## The mean nearest-neighbour distance of Ni2SiGe (P2_1/m) as a function of strain along [100] under uniaxial stress

The aim was to find the strain along [100] under uniaxial stress at which the mean nearest-neighbour distance of Ni2SiGe (P2_1/m) came to 2.2883 Å, within 0.0007 Å. The runs used PBEsol in VASP. Only a fixed set of settings was available for the simulations: -2.4, -1.2, 0, +1.2 and +2.4 %.

Starting at 0 %, the calculation returned 2.2917 Å. With the current value too high, the search drew on a basic fact: stretching a crystal usually moves its atoms apart. Following it, the next run was made at -1.2 % and gave 2.2882 Å. This result fell within the tolerance, so no further runs were needed. In all, the search took two runs. An interpolation between the runs put the exact value of 2.2883 Å at about -1.17 %.